**The transverse speed of sound of elemental crystals and the search for a wanted value**

The task is to find one of 11 elemental crystals whose transverse speed of sound is 2.060 km/s, within 0.100 km/s. The transverse speed of sound is obtained from calculations with r2SCAN in the unnamed plane-wave code, made for a single candidate at a time. The mean nearest-neighbour distance of each candidate is already known from earlier calculations and is listed in the following table.

\begin{tabular}{lrr}
\hline
candidate & structure & mean nearest-neighbour distance (Å) \\
\hline
Mo & bcc & 2.73 \\
Fe & bcc & 2.48 \\
Lu & hcp & 3.40 \\
Zr & fcc & 3.21 \\
Si & R-3 & 2.35 \\
Sn & R-3 & 2.87 \\
Ag & fcc & 2.90 \\
Ti & hcp & 2.87 \\
Si & I4\_1/amd & 2.50 \\
Be & hcp & 2.21 \\
Ba & bcc & 4.39 \\
\hline
\end{tabular}

Earlier results for elemental crystals show that those with a larger mean nearest-neighbour distance mostly have a lower transverse speed of sound. This guides the choice among the candidates.

The first candidate is Fe, whose transverse speed of sound comes out as 2.941 km/s. Being too high, this points towards a larger mean nearest-neighbour distance. The candidate Sn, with a mean nearest-neighbour distance of 2.87 Å, gives 1.992 km/s. With this value inside the tolerance, the crystal in question has been found.